The aim is to find the biaxial strain in the (111) plane for which SiC (zinc blende) has a minimum direct gap of 5.558 eV, to within 0.020 eV. Calculations with HSE06, carried out in VASP, serve this purpose. The atomic positions and cell shapes were taken from earlier relaxations carried out with PBEsol. For this purpose, computations are limited to the values 0, +1, +2 and +3 %.

A first calculation is carried out at 0 % and returns 5.760 eV.

Because the initial run employed an extreme setting and its result exceeded the target, the search can continue in one direction only. The setting +1 % is taken next and yields 5.656 eV.

A straight line through the last two runs reaches the target at about +1.9 %. The nearest available setting is +2 %, which gives 5.547 eV.

With this result the target of 5.558 eV is met within the tolerance, and the search is complete.